A value of the biaxial strain in the (0001) plane is sought for which Ti5Pt5Si2Ge3 (R3m) has a mean nearest-neighbour distance of 2.5600 Å, within 0.0005 Å. The mean nearest-neighbour distance is calculated with SevenNet-0 using SevenNet. The available settings are restricted to -1.2, 0, +1.2 and +2.4 %.

The first run, at 0 %, gives 2.5586 Å. As the result is too low and a single run does not indicate the direction, a second calculation is performed at +1.2 %, yielding 2.5490 Å. The last step went in the wrong direction, so −1.2 %, on the other side, is tried next. It gives 2.5598 Å. Agreement with the target within the tolerance is reached, and the search is closed, three runs having been made.